Among 14 crystals of space group R-3m that contain arsenic, we look for one whose density comes to 5.54 g/cm³, with a tolerance of 0.10 g/cm³. We compute the density candidate by candidate, using r2SCAN in VASP.

The following table gives the mean atomic mass for each candidate, which is known before the search.

```
candidate  mean atomic mass (u)
Ba2AsCl                    96.3
Sb3As                     110.1
In2AsP                     83.9
K3Ag3As2                   73.8
GaAlAs2                    61.6
CsAsF6                     40.2
Rb3Ag3As2                  91.2
LiSn2As2                   78.8
Hg6Sb3As                  164.4
GaAs                       72.3
Mg6Sb3As                   58.6
Na3Ag3As2                  67.8
BaNa6As                    43.8
CaAs2C                     50.5
```

Earlier results for crystals of space group R-3m that contain arsenic show that those with a higher mean atomic mass mostly have a higher density. I use this to guide the choice.

The search opens with CsAsF6, which gives 3.83 g/cm³.

To raise the result, we look for a crystal with a higher mean atomic mass. GaAs, at 72.3 u, gives 5.19 g/cm³.

Drawing a straight line through the last two points, we find the target at a mean atomic mass of roughly 80.6 u. We choose LiSn2As2, whose mean atomic mass of 78.8 u lies closest, and obtain 5.52 g/cm³.

The result falls within the tolerance, so this is the crystal the search is after.